The question addressed here is at which pressure the density of Ta2Nb2VN5 (C2/m) comes to 11.201 g/cm³ within 0.010 g/cm³. Calculations with PBEsol in VASP provide the answer. Calculations are available only at the settings 0, 3, 6 and 9 GPa.

A first calculation at 0 GPa yields 10.925 g/cm³. Physical reasoning fixes the next step. The present value is too low, and pressure raises the density, so the search continues with 3 GPa, giving 11.023 g/cm³. The last two runs, joined by a straight line, point to roughly 8.4 GPa. At 9 GPa, the closest setting that can be used, the result is 11.207 g/cm³. This value lies within the tolerance of the target, so the search stops here.